At what thickness of a film with (11-20) faces does the electron affinity of CdZnS2 (R3m) come to 3.83 eV, within a tolerance of 0.01 eV? Calculations with PBE in SIESTA are used to find out. For this question the available runs cover 5.9, 7.9, 9.9 and 11.8 Å only.

At 5.9 Å, the starting point, the calculation yields 3.63 eV.
The opening run sat at the end of the available range and fell short of the target. Only one direction is left to try, so 7.9 Å follows, with a result of 3.83 eV.
With this the result falls inside the tolerance, so no further runs are needed.